We screened 11 crystals of space group P4/mmm that contain selenium for an elastic constant C11 of 113 GPa, within 8 GPa, by calculating one candidate at a time with SevenNet-l3i5 in SevenNet 0.13.0.

Values of the formation energy from earlier calculations were available for all candidates and are given below.

| candidate | formation energy (eV/atom) |
|---|---|
| MnCrSe2 | -0.3109 |
| SrCaCu2Se4 | -0.9422 |
| Hg4Te2SeS | 0.0077 |
| BaSn2PbSe6 | -0.5058 |
| Mg3ZnSe4 | -1.0097 |
| CaRuSeO2 | -1.1442 |
| TlBiSeS | -0.2430 |
| Cd4Te2SeS | -0.3520 |
| NbSeF2 | -1.9040 |
| Mg3Ag2P2Se | -0.4649 |
| LiInSe | -0.5115 |

Earlier results for crystals of space group P4/mmm that contain selenium showed that those with a higher formation energy mostly had a lower elastic constant C11. This trend guided the choice of candidates.

We began with MnCrSe2, which gave 77 GPa.

To raise the result, we selected LiInSe, whose formation energy of -0.5115 eV/atom was lower, and obtained 36 GPa.

The result for LiInSe moved away from the target, contrary to the rule of thumb, so the formation energy did not determine the outcome alone. The search continued. To raise the result, we selected Mg3ZnSe4, whose formation energy of -1.0097 eV/atom was lower, and obtained 113 GPa.

The result met the target of 113 GPa within the tolerance, and this crystal was taken as the one sought.